## Worked example: which of the crystals that contain fluorine has the wanted density

We are given 14 crystals that contain fluorine. We look for one whose density equals 12.011 g/cm³ to within 0.100 g/cm³. Each candidate is calculated separately with rev-vdW-DF2 in VASP 6.6.1. The following table lists the mean atomic mass of each candidate, which is known beforehand.

```
candidate,structure,mean atomic mass (u)
Ni2As3P2F3,Cm,46
CuF,I4/mmm,41
TiP2O6F2,P-3m1,22
CdSiF6,P4/mmm,32
MoH3F3,R3m,22
ZnCd2F6,Immm,45
Li2MgCuF6,P4/mmm,22
MgAu2F12,P-4m2,43
In2SbF,P-6m2,93
SnH4N2F2,C2/m,21
NiSb2F12,P-1,35
Co2NF,R3m,38
WBiF,P-6m2,137
MoF6,Im-3m,30
```

Earlier results give us a guide for crystals that contain fluorine. The mean atomic mass and the density mostly rise together in them. So a higher mean atomic mass points to a higher density.

The first candidate is In2SbF. Its density comes out as 6.124 g/cm³. We are below the target. We therefore move to a higher mean atomic mass. The candidate WBiF has 137 u and gives 12.024 g/cm³. The tolerance is met. We have found the crystal after two runs.